Searching crystals that contain boron for a given band gap

The aim is to find, among 14 crystals that contain boron, one with a band gap of 0.66 eV, within 0.07 eV. Candidates are calculated one by one with PBEsol+D3(BJ) in GPAW 26.7.0. Structures had been relaxed with r2SCAN before these calculations. Candidates with their known mean atomic mass:

| candidate | structure | mean atomic mass (u) |
|---|---|---|
| B6AsP5 | Cm | 25 |
| AgPbBO4 | I-4 | 56 |
| In6BSb7 | R3 | 111 |
| GaIn2B3Sb6 | P3m1 | 89 |
| Al2BAsP2 | I-4m2 | 34 |
| InAg2BSe4 | I-4 | 82 |
| AgGeBO4 | I-4 | 36 |
| LaLuB4C4 | P4/m | 41 |
| NaCdBO3 | C2/c | 32 |
| LaB2C2 | P4/mbm | 37 |
| AlGa3B2N6 | Cm | 28 |
| GaBAsP | R3m | 47 |
| Cu2B2SeS3 | C2 | 40 |
| InAgAuBSe4 | I-4 | 93 |

Earlier results for crystals that contain boron show that those with a higher mean atomic mass mostly have a smaller band gap. This guides the choice of candidate.

Starting with In6BSb7 gives 0.00 eV. The last result is too low. A lower mean atomic mass points to GaIn2B3Sb6 (89 u), which gives 0.00 eV. That is too low, so the next candidate has a lower mean atomic mass: AgPbBO4, at 56 u. It gives 0.00 eV. Since the value is too low, Al2BAsP2 is tried next for its lower mean atomic mass of 34 u. It gives 0.70 eV. With 0.70 eV, Al2BAsP2 meets the target of 0.66 eV.